### Matching a target minimum direct gap of WMoTeSe3 (P3m1) through adjustment of the strain along [1-100] under uniaxial stress

At which strain along [1-100] under uniaxial stress does the minimum direct gap of WMoTeSe3 (P3m1) come to 1.099 eV, within a tolerance of 0.006 eV? Calculations with LDA (VWN), carried out in FLEUR, are used to answer this. The calculations were performed on crystal structures that had first been relaxed with PBE+D3(BJ). Runs were possible at -2.25, -1.5, -0.75 and 0 % only, and the discussion below is confined to these settings.

At 0 %, the initial calculation yields a value of 0.985 eV. The value obtained at the extreme setting used first is too low. This leaves only the settings on one side to be examined, beginning with -0.75 %, for which the calculation gives 1.022 eV. A straight line through the last two results reaches the target at about -2.31 %. The nearest available setting is -2.25 %, which gives 1.101 eV. The result agrees with the target of 1.099 eV to within the tolerance, so no further runs are required.